Using VASP 6.6.1 with PBEsol, we searched for the biaxial strain in the (0001) plane that brought the density of AlGa2As3 (P3m1) to 4.86 g/cm³, within a tolerance of 0.01 g/cm³. Only the settings -2.25, -1.5, -0.75 and 0 % were available for the calculations.

The search began at 0 %, which gave 4.76 g/cm³.

It is known that stretching a crystal usually lowers its density. As the current value was too low, -0.75 % was tried next and yielded 4.81 g/cm³.

Drawing a straight line through the last two points gave an estimate of about -1.50 %. The nearest available setting was -1.5 %, which gave 4.87 g/cm³.

This value fell within the tolerance, so the search was concluded after three runs.